The question considered is which of 13 crystals that contain indium reaches a Fermi velocity of 11.835 ×10⁵ m/s, with a tolerance of 0.300 ×10⁵ m/s. The Fermi velocity is computed candidate by candidate, with LDA in SIESTA.

Values of mean nearest-neighbour distance from earlier calculations are available for all candidates and are shown here.

```
candidate	structure	mean nearest-neighbour distance (Å)
Li2InPd	F-43m	2.71
InS	wurtzite	2.62
Mg3In	Cu3Au type	3.12
InIrBi	half-Heusler	2.80
InCu2Ag	P-3m1	2.65
AlInP2	R-3m	2.57
InIrAs	half-Heusler	2.66
In2AsN	R3m	2.28
InAu2Pd	P4/mmm	2.87
KInSeO	Pmm2	2.33
InAg	WC type	2.90
InAuSe2	R-3m	2.77
InTlPt	half-Heusler	2.78
```

For crystals that contain indium, earlier results indicate that mean nearest-neighbour distance and Fermi velocity mostly rise together. Candidates with a larger mean nearest-neighbour distance are therefore expected to have a higher Fermi velocity. The first calculation, for InTlPt, yields 9.281 ×10⁵ m/s. This result is too low. A crystal with a larger mean nearest-neighbour distance is therefore next. This is InAg, with a mean nearest-neighbour distance of 2.90 Å. It gives 11.693 ×10⁵ m/s. The result is close enough to 11.835 ×10⁵ m/s, so this is the crystal that was looked for. The search took two runs.